Tuning the volume per atom of ZnSiN2 (Pna2_1) by varying the biaxial strain in the (001) plane

Here it is shown how the biaxial strain in the (001) plane can be found at which the volume per atom of ZnSiN2 (Pna2_1) equals 9.995 Å³ to within 0.020 Å³. Each run is a calculation with PBE+D3(BJ)+U in VASP. For this question, the settings at which runs can be carried out are -0.5, 0, +0.5 and +1 %, and no others.

To begin with, a calculation is made at +0.5 %. It gives 10.024 Å³. A value that is too high has been obtained. As stretching a crystal usually gives it more volume, the next run is made at 0 %. This run yields 9.946 Å³. Settings 0 % and +0.5 % are neighbours, and their results enclose the target, 9.995 Å³. Neither of them is close enough, so the search ends without a match. The best result, 10.024 Å³, is given by +0.5 %. By linear interpolation, the target would be reached at about +0.31 %.